At which thickness of a film with (110) faces does ZnAlPd (half-Heusler) reach a mean nearest-neighbour distance of 2.4803 Å, to within 0.0009 Å? This is settled by PBEsol calculations run in VASP 6.6.1. Of all possible settings, only 4.1, 6.2, 8.3 and 10.4 Å can be used in a run.

Run 1, at 10.4 Å, comes out at 2.4959 Å. With the starting run at the edge of the range and its value too high, all remaining candidates lie on one side. Result for 8.3 Å: 2.4882 Å. Going further in the same direction, to 4.1 Å, gives 2.4773 Å, since the last step did not go far enough. Between 4.1 Å and 8.3 Å the value must cross the target. A run at 6.2 Å, in that interval, gives 2.4800 Å. This meets the tolerance. Search finished.

For reference, here are the runs above in the sequence they were carried out.

| thickness (Å) | mean nearest-neighbour distance (Å) |
|---|---|
| 10.4 | 2.4959 |
| 8.3 | 2.4882 |
| 4.1 | 2.4773 |
| 6.2 | 2.4800 |